**Biaxial strain in the (10-10) plane and the volume per atom of HfTaC2 (R-3m)**

The target was a volume per atom of 11.31 Å³, within 0.03 Å³, for HfTaC2 (R-3m), to be reached by choosing the biaxial strain in the (10-10) plane. The calculations were done with r2SCAN in VASP. Runs were possible only at -3, -2, -1 and 0 %.

The search began at −3 %, which gave 11.21 Å³. The value so far was too low. Since stretching a crystal usually gives it more volume, the next run used −2 %, which gave 11.38 Å³. No setting met the target. The target of 11.31 Å³ lay between the results for the neighbouring settings −3 % and −2 %, but neither result was within the tolerance. The closest was −2 %, with 11.38 Å³. A straight line between the two results reaches the target at about −2.4 %.